# ScRh3 (Cu3Au type): determination of the share of Rh replaced by Al that yields a target density

This section describes a search for the share of Rh replaced by Al that brings the density of ScRh3 (Cu3Au type) to 9.88 g/cm³, with a tolerance of 0.40 g/cm³. All runs use PBEsol in VASP 6.6.1. No setting other than 0, 33.3, 66.7, 83.3 and 100 % can be used in a run.

At 33.3 %, a value of 7.91 g/cm³ is obtained in the first run.

This value is below the target. Since the direction of the required change cannot be inferred from a single run, a second run is made at 66.7 %, which gives 5.30 g/cm³.

From a linear estimate based on the last two results, the target is expected near 8 %. The closest setting that can be used is 0 %, where 10.11 g/cm³ is obtained.

The target is thereby met within the tolerance, so no further runs are made.